The target is a maximum atomic spin moment of 4.2 μB, with a tolerance of 0.1 μB, and the candidates are 9 sheets that contain chlorine. Their maximum atomic spin moment is calculated one by one with PBE in CP2K 2026.2.

Earlier calculations give the mean nearest-neighbour distance for each candidate, as shown in the following table.

| candidate | mean nearest-neighbour distance (Å) |
|---|---|
| Fe2AsCl | 2.4558 |
| Fe2PCl | 2.3501 |
| CrCl3 | 2.3579 |
| ScFeCl6 | 2.4183 |
| CrClO | 2.1079 |
| Fe2BiCl | 2.5601 |
| InFeCl2O2 | 2.2226 |
| Fe2SbCl | 2.5241 |
| ScFeCl2O2 | 2.1886 |

Earlier results for sheets that contain chlorine indicate that a larger mean nearest-neighbour distance mostly goes together with a smaller maximum atomic spin moment. The choice of candidates was based on this. The first candidate is Fe2SbCl, and its maximum atomic spin moment comes out as 2.6 μB. As this is below the target, the next candidate is ScFeCl2O2, whose mean nearest-neighbour distance of 2.1886 Å is smaller. Its calculation yields 4.1 μB. The result agrees with the target of 4.2 μB within the tolerance, and the search among the crystals ends here.